We want to find the strain along [11-20] under uniaxial stress at which K2BrCl (R-3m) has a volume per atom of 33.28 Å³, give or take 0.03 Å³. The runs use SevenNet-l3i5+D3(BJ) in SevenNet. Only the following settings are available for runs: -1.5, 0, +1.5 and +3 %.

We start at 0 % and get 32.95 Å³.

We know that stretching a crystal usually gives it more volume. With the current value too low, the workflow steps to +1.5 % and obtains 33.12 Å³.

A straight line through the last two runs reaches the target at about +2.9 %. The nearest available setting is +3 %, which gives 33.29 Å³.

That is close enough to 33.28 Å³, and the search ends after three runs.